**ZrO2 (P4_2/nmc): search over strain along [001] under uniaxial stress for a target band gap**

Question for this entry: at which strain along [001] under uniaxial stress does the band gap of ZrO2 (P4_2/nmc) come to 3.94 eV (within 0.02 eV)? I answer it with RPBE runs in ABINIT. The structures are not relaxed at this level. I took them from a PBEsol relaxation done beforehand. My runs have to be done at one of -3, -1.5, 0, +1.5 and +3 %.

I started at +3 % and got 4.20 eV. My starting point was already at the end of the range, and the result there was too high. That leaves only one direction to go, so the next run was 0 %, which gave 4.11 eV.

Right direction, not far enough. Next is −1.5 %, further on, which gives 3.95 eV. That matches 3.94 eV within tolerance. Done.

Here are all the runs described above, in the order I made them.

| strain (%) | band gap (eV) |
|---|---|
| 3 | 4.20 |
| 0 | 4.11 |
| −1.5 | 3.95 |